The goal is the pressure that brings the volume per atom of K (bcc) to 53.060 Å³, with a tolerance of 1.000 Å³. The runs use PET-MAD-S 1.6 in UPET. We can run calculations only at 0, 1, 2, 3 and 4 GPa.

The search begins at 0 GPa, with a result of 75.397 Å³.

The current result is too high, and pressure lowers the volume per atom. The next run therefore uses 2 GPa and yields 53.706 Å³. This value falls within the tolerance, and the search concludes.